### Target electron affinity for ZrCl2 (single layer): a search over the share of Cl replaced by F

The aim here is to find the share of Cl replaced by F that gives ZrCl2 (single layer) an electron affinity of 2.76 eV within 0.01 eV. All calculations were done with PBEsol in VASP. Only 0, 33.3, 66.7 and 100 % can be used as settings.

A first run at 33.3 % results in 2.92 eV.

Because the result is too high and a single point gives no direction, the next run was at 0 %. It yields 2.95 eV.

The change went the wrong way. Turning to the other side, at 66.7 %, gives 2.91 eV.

Since the last step did not go far enough, I moved on to 100 % and obtained 2.76 eV.

This is within the tolerance of the target, so I stopped the search here.